**Target surface energy for AlPt (P2_13): search over thickness of a film with (001) faces**

This search targets a surface energy of 0.97 J/m², within 0.01 J/m², for AlPt (P2_13), varying the thickness of a film with (001) faces. All runs use SevenNet-0 in SevenNet 0.13.0. Runs can be performed at 4.9, 7.3, 9.7 and 12.2 Å, and at no other setting.

At 7.3 Å, the first run yields 1.07 J/m². The result exceeds the target. To establish the direction, a second run is made at 12.2 Å. It gives 0.97 J/m². This is within the tolerance, and the search was stopped after two runs.